I want the biaxial strain in the (0001) plane at which Cd3SeS2 (P3m1) has a maximum zone-centre phonon frequency without LO shift of 312.85 cm⁻¹, to within 0.80 cm⁻¹. To find it, I run PET-MAD-S 1.6+D3(BJ) calculations in UPET 0.3.1. Only the following settings can be computed: -3, -2, -1 and 0 %.

A first run at -2 % yields 306.11 cm⁻¹. The result falls short of the target. I do not yet know the direction, so I try -1 % next, giving 300.79 cm⁻¹.

A linear estimate from the last two runs puts the target at about -3.3 %. I use the nearest setting, -3 %, and obtain 312.53 cm⁻¹. This satisfies the tolerance, so no further run is needed.